Finding the biaxial strain in the (001) plane that gives Lu2CdS4 (spinel) a target density

For Lu2CdS4 (spinel), I need the biaxial strain in the (001) plane that brings the density to 5.846 g/cm³, within 0.007 g/cm³. The runs use r2SCAN in VASP. The available settings are -1.6, -0.8, 0, +0.8 and +1.6 %, and nothing in between.

I begin with 0 % and get 5.774 g/cm³. The value so far is too low. Since stretching a crystal usually lowers its density, I moved to -0.8 %, which gave 5.809 g/cm³. A linear estimate gives about -1.65 %. I take -1.6 %, the nearest setting, and get 5.848 g/cm³. That is within the tolerance, so I stop here.